At which strain along [111] under uniaxial stress does Ge (diamond) reach a volume per atom of 23.743 Å³, within 0.030 Å³? This is answered with MACE-MPA-0 calculations in MACE. Only the settings -2.4, -1.2, 0, +1.2 and +2.4 % are available for calculation.

The first run, at 0 %, gives 23.384 Å³. The search has so far given a value that is too low. We used the fact that stretching a crystal usually gives it more volume to choose the next setting. That setting is +2.4 %. The result is 23.727 Å³. The deviation from 23.743 Å³ is within the tolerance. In total, the search took two runs.